### Target minimum direct gap for PbO (P4/nmm): search over number of layers

For PbO (P4/nmm), the number of layers giving a minimum direct gap of 2.54 eV within 0.03 eV is located by calculations with LDA in CP2K. The geometries used here had been relaxed with rVV10. Calculations are available only at the following settings: 1, 2, 3 and 4 layers.

At 4 layers, the first run yields 1.88 eV. The first run used the extreme setting at one end of the available range, and its value was already too low. Only settings on one side of it could therefore raise the value, and the next run used 2 layers, which gave 2.09 eV. Moving further in the same direction, the next run at 1 layer gives 2.56 eV, since the last step was not sufficient. The deviation from the target is within the tolerance. The search therefore ends.